## Target ionisation energy of GaAs (zinc blende): scan over thickness of a film with (110) faces

This search looked for the thickness of a film with (110) faces at which GaAs (zinc blende) had an ionisation energy of 5.384 eV, within 0.010 eV. All runs used MS2 in GPAW 26.7.0. The crystal structures had been relaxed beforehand with PBEsol. Runs could be carried out only at 4, 10, 16 and 22 Å.

We started at 16 Å, which gave 5.100 eV.
This came out too low, but one run alone did not show the direction, so a second run followed at 10 Å, giving 5.113 eV.
The result improved but still missed the target, so the search moved further, to 4 Å, giving 5.380 eV.
This met the requirement, and no further runs were made.

The table below lists all runs described above, in the order in which they were made.

| thickness (Å) | ionisation energy (eV) |
|---|---|
| 16 | 5.100 |
| 10 | 5.113 |
| 4 | 5.380 |